For Mn3Ni3Sn2 (Amm2), the in-plane stress should come to 4.5 GPa, within 0.6 GPa. Calculations with PBEsol in VASP determine the biaxial strain in the (001) plane needed. Calculations are available only at the following settings: -2.4, -1.2, +1.2 and +2.4 %.

We start at -2.4 % and obtain -6.7 GPa.
The value so far is too low. Since more stretching needs more tensile stress, the next run moves to -1.2 %, which gives -3.1 GPa.
The linear estimate from the last two runs is about +1.3 %. We take +1.2 %, the nearest setting available, and obtain 2.6 GPa.
From the last two runs, a linear estimate gives about +2.0 %. The closest available setting, +2.4 %, yields 4.8 GPa.
The result is close enough to the target of 4.5 GPa, and the search stops here.